Question: which of 9 crystals that contain phosphorus has a Debye temperature of 682.75 K, within 20.00 K? The Debye temperature is calculated with PET-OMAD-S in UPET 0.3.1, one candidate at a time.

The mean atomic mass of each candidate is already known:

```
candidate,mean atomic mass (u)
InB4P5 (Cm),31
Al4As3P (Pmm2),45
FeP2 (Pnnm),39
K4ZnP2 (R-3m),41
Ga4SbP2N (P-4m2),60
Al3In3AsP5 (Cm),55
GaBPN (P3m1),31
Al2GaP3 (I-4m2),36
Al2Ga2InP5 (Imm2),46
```

For crystals that contain phosphorus, earlier results suggest that the Debye temperature is mostly lower where the mean atomic mass is higher, so the choice follows the mean atomic mass. First up is Ga4SbP2N, at 341.69 K. Since the result falls short of the target, the next candidate is chosen with a lower mean atomic mass. This is K4ZnP2, with a mean atomic mass of 41 u, and its calculation yields 208.78 K. K4ZnP2 breaks the rule of thumb and moves away from the target. Since mean atomic mass is not all that counts, the search goes on. To go up, the next choice is InB4P5, whose mean atomic mass of 31 u is lower. It gives 680.21 K. With this result the search has found its crystal, after three runs.